To find which of 10 crystals of space group Cm that contain aluminium reaches a formation energy of −0.294 eV/atom (within 0.050 eV/atom), candidates were run one by one with PBEsol in VASP 6.6.1.

The table below lists the mean nearest-neighbour distance of each candidate, taken from earlier calculations.

| candidate | mean nearest-neighbour distance (Å) |
|---|---|
| YScAl4N6 | 1.935 |
| TaNb3Al8 | 2.692 |
| AlGa5As3P3 | 2.381 |
| Al2Ga2PN3 | 1.981 |
| Al3GaS6 | 2.287 |
| Al4AsP3 | 2.377 |
| Sc4AlInN6 | 2.183 |
| ScAl3B2N6 | 1.676 |
| AlGa3As2P2 | 2.382 |
| Sc2AlGa3P3N3 | 2.059 |

As earlier results for crystals of space group Cm that contain aluminium show, a larger mean nearest-neighbour distance usually means a higher formation energy. Candidates are chosen with this in mind.

A first calculation for Sc4AlInN6 returns −1.522 eV/atom.

The value is below target. A larger mean nearest-neighbour distance should help, so TaNb3Al8 (mean nearest-neighbour distance 2.692 Å) was run next and gives −0.313 eV/atom.

The crystal meets the requirement, so no further candidates are checked. Total: two runs.